**Finding the share of Ge replaced by Si at which Ge3C2 (Imm2) reaches a set lattice parameter c**

This search looks for the share of Ge replaced by Si that gives Ge3C2 (Imm2) a lattice parameter c of 4.794 Å, within 0.010 Å. All runs use PET-OMat-S in UPET 0.3.1. The choice is limited to 0, 16.7, 66.7, 83.3 and 100 %. Runs at other settings are not possible.

At 83.3 %, the first calculation gives 4.631 Å. Below target. With one point the trend is unknown, so 100 % is tried next. Result: 4.619 Å. The last step went the wrong way. The next run is at 66.7 %, on the other side. It gives 4.696 Å. By a straight line through the last two results, the target lies near 24 %. 16.7 % is the closest setting available. It yields 4.792 Å. This is close enough. The search is complete after four runs.